Which of 13 crystals of two elements has a minimum direct gap of 1.90 eV, within 0.10 eV? We calculate the minimum direct gap with PBE+D3 in Quantum ESPRESSO, one candidate at a time. The atomic positions and cell shapes were relaxed in advance, using PBE+D3(BJ).

We already know the mean atomic mass of all candidates, as the following table shows.

```json
[
  {"candidate": "InSe (R3m)", "mean atomic mass (u)": 96.9},
  {"candidate": "Bi2Se3 (R-3m)", "mean atomic mass (u)": 131.0},
  {"candidate": "InSe (C2/m)", "mean atomic mass (u)": 96.9},
  {"candidate": "SnO2 (CdI2 type)", "mean atomic mass (u)": 50.2},
  {"candidate": "InTe (P-6m2)", "mean atomic mass (u)": 121.2},
  {"candidate": "SO2 (Pmc2_1)", "mean atomic mass (u)": 21.4},
  {"candidate": "Bi2Te3 (R-3m)", "mean atomic mass (u)": 160.2},
  {"candidate": "CaSe2 (I4/mmm)", "mean atomic mass (u)": 66.0},
  {"candidate": "InTe (P6_3/mmc)", "mean atomic mass (u)": 121.2},
  {"candidate": "AuBr (I4_1/amd)", "mean atomic mass (u)": 138.4},
  {"candidate": "SeO2 (Pmc2_1)", "mean atomic mass (u)": 37.0},
  {"candidate": "CdCl2 (R-3m)", "mean atomic mass (u)": 61.1},
  {"candidate": "SbBr3 (C2/m)", "mean atomic mass (u)": 90.4}
]
```

We can use what earlier results tell us about crystals of two elements. In these, the ones with a higher mean atomic mass mostly have a smaller minimum direct gap, and this steers the search.

Starting with CaSe2, we find a minimum direct gap of 0.41 eV. We are too low, which points to a crystal with a lower mean atomic mass. With 21.4 u, SO2 fits, and it gives 4.20 eV. A straight line through the last two results puts the target at a mean atomic mass of about 48.5 u. Of the candidates left, SnO2 comes nearest (50.2 u), and it gives 1.84 eV. With that, this crystal meets the target of 1.90 eV, and no further candidates need checking.